### Films with (001) faces: search by electron affinity

This page follows a search among 11 films with (001) faces for an electron affinity of 3.830 eV, within 0.100 eV. Each candidate gets its own PBE calculation in CP2K.

The table below lists the band gap of each candidate from earlier calculations.

| candidate | crystal structure | film | band gap (eV) |
|---|---|---|---|
| MgO(001) | rock salt | 6.3 Å | 3.38 |
| ZnSnO3(001) | C2/m | 18.0 Å | 1.16 |
| TiO2(001) | – | 7 Å, O at the surface | 1.61 |
| ScNbO4(001) | I4_1/a | 10.6 Å | 3.28 |
| NaTaO3(001) | Pnma | 11.1 Å | 2.97 |
| Hf2S3O(001) | P2_1 | 13.1 Å | 1.48 |
| BiSeCl(001) | Pnma | 15.6 Å | 1.63 |
| PtSnSe(001) | P2_13 | 6.4 Å | 0.69 |
| ScAlO3(001) | Pnma | 9.9 Å | 3.51 |
| Ti3Se2O4(001) | – | 7 Å, Se at the surface | 0.57 |
| Li2HIO(001) | Pnma | 6.6 Å | 3.98 |

Earlier results for films with (001) faces show that those with a larger band gap mostly have a smaller electron affinity. We use this to guide the choice. We start with PtSnSe(001), which gives 4.600 eV. This is too high, so we move to a crystal with a larger band gap: Hf2S3O(001), with 1.48 eV. It gives 3.853 eV. The search ends with Hf2S3O(001), which gives 3.853 eV.